Selecting from crystals that contain boron by volume per atom

The search covers 16 crystals that contain boron. For each candidate, VASP 6.6.1 calculates the volume per atom with PBE. The target is 30.424 Å³, with a tolerance of 0.500 Å³.

The mean atomic mass of every candidate is already known and is listed below.

| candidate | structure | mean atomic mass (u) |
|---|---|---|
| Mn5In3B | P6_3/mcm | 70.0 |
| GaB4P5 | Cm | 26.8 |
| ScNbIr6B | F-43m | 144.7 |
| TmNiB2 | Pnma | 62.3 |
| AlBBi2O6 | P4/mmm | 55.2 |
| GaBSb2 | Cm | 81.0 |
| TbAl2FeB3 | P6_3mc | 43.0 |
| Mn9Ru3ReB | P6_3/mmc | 71.0 |
| LiBS2 | R3m | 20.5 |
| YFe2B2 | I4/mmm | 44.4 |
| InBAs2 | P-4m2 | 68.9 |
| LiHgB2C2 | P-3m1 | 42.2 |
| InB5N6 | Cm | 21.1 |
| LiAgSi2B2 | P-3m1 | 32.1 |
| GaIn2BSb4 | R3m | 99.7 |
| Ta3Ni4B7 | Cmcm | 60.9 |

The choice of candidates is guided by earlier results for crystals that contain boron. In these, the volume per atom is mostly larger when the mean atomic mass is higher. The first calculation is for LiBS2. The volume per atom is 15.300 Å³. The result lies below the target. The search moves to a higher mean atomic mass. The next candidate is GaIn2BSb4, with 99.7 u. It yields 30.206 Å³. This crystal meets the tolerance. The search among candidates is complete.